A worked example: the minimum direct gap of MnGeO3 (R-3) as a function of the pressure

Here we want to know what pressure brings the minimum direct gap of MnGeO3 (R-3) to 2.555 eV, within a tolerance of 0.020 eV. Each step is a calculation with LAK using VASP. The structures used here were relaxed beforehand with a different method, r2SCAN. For this question, the allowed settings are 0, 5, 10, 15 and 20 GPa. A run at any other setting is not possible.

Starting at 0 GPa, the result is 2.402 eV. Because we started at an extreme setting and the result was too low, there is only one direction left to go. Next comes 10 GPa, which gives 2.558 eV. Here the result matches the target of 2.555 eV within the tolerance, and the search ends. By interpolating between the runs, we estimate that exactly 2.555 eV is reached at about 9.81 GPa.